**Finding the biaxial strain in the (0001) plane that gives MgZnO2 (R3m) a chosen mean nearest-neighbour distance**

We asked at which biaxial strain in the (0001) plane the mean nearest-neighbour distance of MgZnO2 (R3m) reaches 1.973 Å, to within 0.001 Å, and answered this with rigid-ion Morse calculations in LAMMPS. Only the settings -0.75, 0, +0.75 and +1.5 % are accessible in these calculations.

Starting at 0 %, we obtain 1.968 Å. At this point the value is too low. It is known that stretching a crystal usually moves its atoms apart. Following this, we chose +1.5 %, which gives 1.978 Å. A straight line through the last two runs reaches the target at about +0.75 %. The nearest available setting is +0.75 %, which gives 1.973 Å. This value is close enough to the target of 1.973 Å, and no further runs are needed.